Biaxial strain in the (001) plane as a means of setting the volume per atom of Cu2H2SO (Pm)

Calculations with PBE in VASP are used to locate the biaxial strain in the (001) plane at which the volume per atom of Cu2H2SO (Pm) reaches 11.90 Å³ to within 0.01 Å³. Runs are limited to -1.6, -0.8, 0, +0.8 and +1.6 %, and no intermediate settings are available.

The first run, at −0.8 %, gives 11.83 Å³. Physically, stretching a crystal usually gives it more volume. As the value so far is too low, the next run was made with 0 %, which yields 11.87 Å³.

A straight line through the last two runs reaches the target at about +0.60 %. The nearest available setting is +0.8 %, which gives 11.90 Å³. The target value is thus reached within the tolerance, and the search ends at this point.